We have 10 crystals of space group I4/mmm and want the one whose volume per atom is 18.3 Å³, give or take 0.5 Å³. Each candidate is calculated separately with revPBE+D3(BJ) in VASP. For each candidate the mean atomic mass is already available:

| candidate | mean atomic mass (u) |
|---|---|
| WSi2 | 80.0 |
| TiAl3 | 32.2 |
| SrCu2As2 | 72.9 |
| I | 126.9 |
| MoSi2 | 50.7 |
| Sn | 118.7 |
| In | 114.8 |
| Cu | 63.5 |
| Ga | 69.7 |
| Sb | 121.8 |

For crystals of space group I4/mmm, previous results suggest that the mean atomic mass and the volume per atom tend to rise together. So a candidate with a higher mean atomic mass is likely to have a larger volume per atom as well.

The first candidate is MoSi2, and its volume per atom comes out at 12.8 Å³. To bring the value up, the next candidate needs a higher mean atomic mass. That is SrCu2As2, with 72.9 u, which gives 18.1 Å³. So this crystal is the one, found after two runs.